Target: a lattice parameter a of 4.304 Å for SiC (zinc blende), within 0.003 Å, reached by adjusting the pressure. Method: LAK, in VASP 6.6.1. We can perform runs at 0, 2.5, 5, 7.5 and 10 GPa, but at no other settings.

We begin at 0 GPa, which yields 4.366 Å.

So far the result is too high. It is known that pressure usually shortens the lattice parameters. The search therefore continues with 2.5 GPa, and the calculation returns 4.350 Å.

A linear estimate from the last two points puts the target near 9.7 GPa, so the run is made at 10 GPa, the closest setting available, and gives 4.305 Å.

The result lies close enough to the target of 4.304 Å, and the search stops after three runs.